# Searching crystals of space group R3m that contain oxygen for a chosen shear modulus

Using CHGNet 0.3.0 in the chgnet package, we search 9 crystals of space group R3m that contain oxygen for one with a shear modulus of 22.1 GPa, allowing a deviation of 1.0 GPa. Candidates are calculated one at a time.

Earlier calculations give the mean nearest-neighbour distance for every candidate, as shown in the following table.

```
candidate    mean nearest-neighbour distance (Å)
LuCrFeO4                                  2.0488
TiZnNi3SiO8                               1.8467
NiBiO3                                    2.0038
MgCd2CuO4                                 2.0419
MgCd2HgO4                                 2.1495
Fe3SbO7                                   1.9142
TiZn3NiSiO8                               1.8529
Fe3AsO7                                   1.8309
Al2O3                                     1.8822
```

For crystals of space group R3m that contain oxygen, a larger mean nearest-neighbour distance has mostly gone together with a lower shear modulus in earlier results, and this helps us decide which candidate to try.

The search starts with NiBiO3, which gives 41.4 GPa. That is too high. Moving to a larger mean nearest-neighbour distance, we take MgCd2HgO4, whose mean nearest-neighbour distance is 2.1495 Å. Its result is 16.1 GPa. Too low. The next choice is LuCrFeO4, with a smaller mean nearest-neighbour distance of 2.0488 Å, and it yields 29.9 GPa. The search ends without finding the crystal. As the rule guiding the search and the results so far suggest, its mean nearest-neighbour distance should be between 2.0488 Å and 2.1495 Å. No candidate that has not yet been tried lies in this interval. Of the crystals computed, MgCd2HgO4 gave the closest value, 16.1 GPa.